Crystals with the Heusler structure that contain iron: screening by Young's modulus

This entry searches 11 crystals with the Heusler structure that contain iron for a Young's modulus of 71.6 GPa within 8.0 GPa. Each candidate is calculated in turn with PET-OMat-S in UPET.

Earlier calculations provide the formation energy for all candidates, as shown here.

```
candidate  formation energy (eV/atom)
FeOs2Sn                         0.393
AlFe2Si                        −0.464
FeCo2Si                        −0.367
MnFe2Si                        −0.357
FeRu2Sn                         0.011
Mn2FeCo                         0.027
Mn2FeSn                         0.095
Fe2CoRh                         0.000
AlFe2Re                        −0.113
MnFe2Ge                        −0.136
TmInFe2                         0.139
```

Among crystals with the Heusler structure that contain iron, a higher formation energy has mostly gone with a lower Young's modulus in earlier results. The choice of the next candidate relies on this, within crystals with the Heusler structure that contain iron only.

First candidate: FeCo2Si, giving 177.1 GPa. Too high: the search moves to a higher formation energy, choosing Fe2CoRh (0.000 eV/atom). The result is 134.5 GPa. The next candidate, Mn2FeSn, has a higher formation energy of 0.095 eV/atom and gives 84.7 GPa. By linear estimate from the last two results, the target lies near a formation energy of 0.120 eV/atom. The closest remaining candidate, TmInFe2 at 0.139 eV/atom, gives 70.9 GPa. The search stops here, since this crystal meets the target. Total: four runs.